At which share of S replaced by P does LaS (rock salt) have a volume per atom of 27.65 Å³? A deviation of up to 0.10 Å³ is accepted. The search uses PBE calculations run in SIESTA. Runs are possible only at the following settings: 0, 25, 50, 75 and 100 %.

A first run at 25 % gives 26.25 Å³. The value is too low. A single run cannot show the direction. So a second run is made at 0 %, giving 25.77 Å³. A straight line through the last two runs reaches the target at about 98 %. The nearest available setting is 100 %. It gives 27.88 Å³. The target is enclosed by the runs at 25 % and 100 %. The next run is placed at 75 %. The result is 27.27 Å³. Between 75 % and 100 % there is no further setting. Their results enclose the target of 27.65 Å³. Each result is outside the tolerance. The nearest is 100 %. It gives 27.88 Å³. The target would be reached at about 91 % on a straight line.